### ZnCd2Te3 (Cc): setting the transverse speed of sound by share of Cd replaced by Hg

At which share of Cd replaced by Hg does ZnCd2Te3 (Cc) reach a transverse speed of sound of 1.752 km/s, to within 0.010 km/s? This is settled by Stillinger-Weber calculations run in LAMMPS. Only 25, 50, 75 and 100 % are available as settings for the runs.

Starting point 100 % yields 1.475 km/s. Undershoot on run one, taken at the limit of the settings. Moving inward to 50 %, the value is 1.654 km/s. A straight line through the last two runs reaches the target near 23 %. The nearest available setting is 25 %, which gives 1.756 km/s. That is within tolerance, so the search stops here.

Every run mentioned above appears in the table below, in run order.

| share replaced (%) | transverse speed of sound (km/s) |
|---|---|
| 100 | 1.475 |
| 50 | 1.654 |
| 25 | 1.756 |